The question is which of 11 crystals of four elements has a minimum direct gap of 2.0 eV, within 0.1 eV. The minimum direct gap is calculated with PBEsol+D3(BJ) in VASP, for one candidate at a time. All structures had first been relaxed with PBEsol. The candidates and their known values of mean atomic mass are shown below.

```
candidate   structure  mean atomic mass (u)
Al3InSb3As        R3m                 79.50
Cs2SnPbI6        P4/m                135.31
Na2Li2TeSe        R3m                 44.41
Ca3BiPO8          R3m                 37.55
NaLiCu2Se2       Immm                 52.49
Ca3SbPO8          R3m                 30.84
Na2In2GeS6         Cc                 49.15
Ca3AsPO8          R3m                 27.24
CsHSO4         P2_1/c                 32.85
MgGa2GeN4         I-4                 36.55
CsKGe2Cl6      P4/mmm                 53.00
```

Among crystals of four elements, the mean atomic mass and the minimum direct gap mostly move in opposite directions. So a higher mean atomic mass points to a smaller minimum direct gap. This guides the next choice.

The search starts with CsHSO4. It gives 5.6 eV. Since this is too high, Cs2SnPbI6 is chosen next. Its mean atomic mass, 135.31 u, is higher. It gives 0.7 eV. This is too low. So the next candidate should have a lower mean atomic mass. It is Al3InSb3As, with a mean atomic mass of 79.50 u. It gives 0.7 eV. This falls short of the target. The next crystal, CsKGe2Cl6, has a lower mean atomic mass of 53.00 u. Its result is 0.5 eV. The value for CsKGe2Cl6 does not follow the rule of thumb. It moved away from the target. Other factors besides the mean atomic mass matter. The search continues. Since the result lies below the target, the next candidate should have a lower mean atomic mass. This is MgGa2GeN4, with 36.55 u, and its calculation gives 2.0 eV. That matches the target. No further crystal needs to be checked.